Crystal selection by change in volume per atom among point defects in crystals that contain indium

The question is which of 12 point defects in crystals that contain indium has a change in volume per atom equal to 1.306 % to within 0.100 %. Candidates are calculated one after another with PBE+D3(BJ), using GPAW 26.7.0. The distance to the site's neighbours of each candidate, known from earlier calculations, is listed below.

```
candidate    crystal structure                      defect  mean distance to neighbours (Å)
GaIn3Se2S2                P3m1                    8.33% Ge                             2.48
GaInSeS                   P3m1  Br-doped, cell of 32 atoms                             2.84
Ga6In2TeSe7               P3m1                    5.56% Sn                             2.79
InBrO                     Pmmn  Ge-doped, cell of 24 atoms                             2.02
Ga3InTe2S2                P3m1   I-doped, cell of 32 atoms                             2.79
GaIn3S4                   P3m1                      25% Cl                             2.79
GaIn3Te2Se2               P3m1                    16.7% Si                             2.58
Ga3InTeSe3                P3m1  Sb-doped, cell of 32 atoms                             2.82
Ga3InS4                   P3m1  As-doped, cell of 32 atoms                             2.63
InS                   P6_3/mmc  Zn-doped, cell of 32 atoms                             2.43
Ga2In6Se5S3                 Pm                      20% Br                             2.81
In8Te3Se3S2               P3m1                    4.17% Si                             2.42
```

For point defects in crystals that contain indium, earlier results indicate that distance to the site's neighbours and change in volume per atom mostly rise together: a larger distance to the site's neighbours goes with a larger change in volume per atom. This relation is used to select candidates. For Sb-doped Ga3InTeSe3, the first crystal calculated, the change in volume per atom comes out as 0.669 %. The value is too low. Br-doped GaInSeS, with its larger distance to the site's neighbours of 2.84 Å, is calculated next and yields 1.261 %. The search is complete: the crystal sought has been identified after two runs.